## Biaxial strain in the (0001) plane that gives TaAgN2 (R-3m) the wanted minimum direct gap

The workflow varies the biaxial strain in the (0001) plane for TaAgN2 (R-3m). It stops when the calculated minimum direct gap is within 0.006 eV of 1.277 eV. All runs use PBE in CP2K 2026.2. The structures used here come from a prior relaxation with r2SCAN. Calculations are restricted to the settings -1, 0, +1 and +2 %.

A first calculation is made at -1 %. It returns 1.223 eV. The first run used the setting at one end of the range, and its value is too low. Only settings on one side of it remain. The next run uses +1 %. It gives 1.321 eV. The linear estimate through the two latest points is +0.1 %. Rounded to an available setting, this is 0 %. The calculation there gives 1.277 eV. The result is close enough to the target. The search finishes after three runs.